### A search among films that contain nitrogen for a target electron affinity

Which of 11 films that contain nitrogen has an electron affinity of 2.7 eV, within a tolerance of 0.1 eV? To answer this, the electron affinity of individual candidates is calculated in turn with PW91 in GPAW. Prior to these calculations, the crystal structures were relaxed with PBEsol. For each candidate, the band gap has been determined in previous calculations, as summarised in the table below.

```
candidate        crystal structure                    film  band gap (eV)
AlBN2(11-20)                  P3m1                   4.3 Å           1.84
Ga2PN(100)                  Pmn2_1                   3.5 Å           2.82
BN(110)                zinc blende                   5.1 Å           2.60
Sc2AlIn2N5(100)                  –  9 Å, Al at the surface           0.29
ScGaN2(11-20)                 P3m1                   5.0 Å           1.56
Ge3N4(0001)                 P6_3/m                   7.7 Å           0.85
Ga3As2N(100)                  Imm2                   3.7 Å           2.03
In2PN(110)                       –   8 Å, N at the surface           0.21
AlIn5N6(10-10)                P31m                  10.4 Å           0.66
Ga5InN6(10-10)                P31m                  14.6 Å           1.57
TaNO(100)                     C2/m                  18.6 Å           2.21
```

Among films that contain nitrogen, a larger band gap has generally been found to accompany a smaller electron affinity in earlier results. The selection of candidates is guided accordingly. Starting with BN(110), the calculated electron affinity is 3.9 eV. Since the result exceeds the target, the next candidate is chosen with a larger band gap. This is Ga2PN(100), with a band gap of 2.82 eV, and its calculation yields 2.8 eV. The result matches the target of 2.7 eV within the tolerance, so this crystal is identified as the one sought.